For BaZnAsF (P4/nmm), the aim is to find the strain along [100] under uniaxial stress at which the volume per atom comes to 20.51 Å³, within 0.01 Å³, using PBEsol calculations in the unnamed code. Only the settings -2.4, -1.6, -0.8 and 0 % were available for the runs.

The first run, at 0 %, gives 20.67 Å³.

It is known that stretching a crystal usually gives it more volume. With the present value too high, the next run therefore uses -1.6 %, which yields 20.52 Å³. Since this result is close enough to the target of 20.51 Å³, the search ends.